We search for the biaxial strain in the (100) plane that brings the electronic permittivity of Sc3AlGa2N6 (Cm) to 6.30. The tolerance is 0.01. All runs use PBE in the unnamed code. The settings available for runs are -0.8, 0, +0.8 and +1.6 %, and no others.

A run at 0 % comes first. It gives 6.34.

Too high so far. To find the direction, we try +1.6 %. The result is 6.41.

A straight line through the two latest points suggests -0.91 %. Running at -0.8 %, as close as the settings allow, gives 6.31.

The tolerance is met, so the search ends. It took three runs in total.

All runs described above are listed here in order.

```
strain (%)	electronic relative permittivity
0	6.34
1.6	6.41
-0.8	6.31
```